This search goes through 12 crystals of space group P6_3/mmc looking for a longitudinal speed of sound of 7.2 km/s (tolerance 0.2 km/s). Each candidate is calculated on its own, using PET-OMat-S in UPET 0.3.1. The candidates with their known mean atomic mass:

```
candidate  mean atomic mass (u)
Mg2PtSn                      91
Zr2TaC                       94
MoN                          55
Sn                          119
AlMo3C2                      56
Hf3Ta2Si                    154
WMoN2                        77
HfCu3                        92
ScWC2                        63
Zr2VC                        61
Zr2NbC                       72
V2AlN                        36
```

Earlier work on crystals of space group P6_3/mmc suggests a rule of thumb: where the mean atomic mass is higher, the longitudinal speed of sound is mostly lower. We follow it here.

1. Starting with MoN: 8.3 km/s.
2. Too high, so we chose WMoN2, with a higher mean atomic mass of 77 u. It gives 7.2 km/s.

Good enough. WMoN2 comes out at 7.2 km/s, so we stop here after two runs.